The aim is to find the biaxial strain in the (001) plane at which the volume per atom of YScTa2O8 (C2) reaches 11.91 Å³, within 0.01 Å³, using PBE calculations in Quantum ESPRESSO 7.5. We can run the calculations at 0, +0.5, +1 and +1.5 %, and at no other settings.

A first run at +0.5 % comes out at 11.97 Å³. So far the result is too high. It is known that stretching a crystal usually gives it more volume. Following this, the search moves to 0 % and obtains 11.91 Å³. With this result inside the tolerance, no further runs are needed.